Search over thickness of a film with (001) faces for TaC (rock salt): the work function should come to 3.32 eV within 0.02 eV. Calculations: PBEsol, Quantum ESPRESSO 7.5. Calculations can be done at 4.4, 6.7, 8.9 and 11.1 Å only.

At 8.9 Å the calculation gives 3.60 eV. The value is above the target, and the direction is not yet known. Second run at 6.7 Å gives 3.59 eV. Still short of the target. Going further, to 4.4 Å, gives 3.33 eV. That lies close enough to the target of 3.32 eV, and the search stops here after three runs.